This search targets an in-plane stress of 5.0 GPa (within 1.0 GPa) for Al2InN3 (P3m1) by varying the biaxial strain in the (0001) plane. All runs use PBEsol in ABINIT. The settings available to me were -3, -1.5, +1.5 and +3 %, and I have no results in between.

A first calculation at +3 % results in 10.0 GPa. At this point my result was too high. It is known that more stretching needs more tensile stress, so the next setting I chose was -1.5 %, and it yielded -5.9 GPa. A straight line through the last two runs reaches the target at about +1.6 %. The nearest available setting is +1.5 %, which gives 5.3 GPa. This is close enough to 5.0 GPa to meet the tolerance, and I stopped there.